**Data for crystals of two elements: locating a given mean nearest-neighbour distance**

Among 15 crystals of two elements, one with a mean nearest-neighbour distance of 2.47 Å is wanted, to within 0.05 Å. The mean nearest-neighbour distance is obtained for each candidate in turn with LDA, using CP2K. Known values of mean atomic mass for the candidates are as follows.

| candidate | structure | mean atomic mass (u) |
|---|---|---|
| SnTe | R3m | 123 |
| SnSb | Pmma | 120 |
| ZrH4 | Cmcm | 19 |
| ZrIn | P4/nmm | 103 |
| MoS2 | R-3m | 53 |
| MoB2 | P6/mmm | 39 |
| CO2 | P3_121 | 15 |
| SiS2 | Ibam | 31 |
| Si3C | Pm | 24 |
| MnFe3 | C2/m | 56 |
| CaO2 | I4/mmm | 24 |
| ZnSe | P6_422 | 72 |
| YC2 | I4/mmm | 38 |
| Si2Ge | Cm | 43 |
| TiO2 | P6_222 | 27 |

The choice is guided by earlier results for crystals of two elements: within that group, those with a higher mean atomic mass mostly show a larger mean nearest-neighbour distance.

The first candidate is MnFe3, with a mean nearest-neighbour distance of 2.39 Å.

Since the result falls short of the target, ZnSe is chosen next for its higher mean atomic mass of 72 u. Its value is 2.46 Å.

The crystal sought has therefore been found, after two runs.